### Adjustment of strain along [100] under uniaxial stress for a prescribed volume per atom of Se3Cl2 (P2_1/c)

At which strain along [100] under uniaxial stress does the volume per atom of Se3Cl2 (P2_1/c) reach 26.45 Å³, within 0.04 Å³? This is determined by calculations with PET-MAD-S 1.6+D3(BJ) in UPET. No settings other than -2.4, -1.2, 0, +1.2 and +2.4 % were considered in the calculations.

A first run is made at 0 %. It gives 26.23 Å³. The next run used +2.4 %, which gave 26.63 Å³. This setting was chosen on the side indicated by physics, since stretching a crystal usually gives it more volume and the preceding value was too low.

The target is estimated at about +1.3 % by a straight line through the two latest runs. The nearest setting that can be used is +1.2 %, and it gives 26.43 Å³. The deviation from the target is within the tolerance. The search was therefore closed.